This page follows a search among 10 crystals of space group P-3m1 for a density of 6.3 g/cm³, within 0.2 g/cm³. Each candidate gets its own PBEsol calculation in ABINIT.

We start from the mean atomic mass, already known for all candidates:

\begin{tabular}{lr}
\hline
candidate & mean atomic mass (u) \\
\hline
CaMg2Bi2 & 101 \\
WMoB4 & 54 \\
NbAlSiC & 40 \\
GaInCu2O4 & 47 \\
SrZn2N2 & 49 \\
Y2AlN3 & 41 \\
Ti2TaC2N & 52 \\
Lu2O3 & 80 \\
Ta2WC3 & 97 \\
Ba2SrZrTi2O9 & 46 \\
\hline
\end{tabular}

Among crystals of space group P-3m1, a higher mean atomic mass mostly goes with a higher density, according to earlier results. This guides which candidate we try.

We begin with Lu2O3 and obtain a density of 10.2 g/cm³. Too high, so we pick Ti2TaC2N, with a lower mean atomic mass of 52 u, and get 8.6 g/cm³. Since the value is too high, we try NbAlSiC, which has a lower mean atomic mass (40 u). It gives 4.9 g/cm³. From the last two points, a straight line gave about 45 u for the mean atomic mass at the target. Ba2SrZrTi2O9, with 46 u, was nearest among those left and gave 5.9 g/cm³. The result is too low. Next comes SrZn2N2, whose mean atomic mass is higher at 49 u, and it yields 6.2 g/cm³. The search therefore ends with this crystal as the one we are looking for.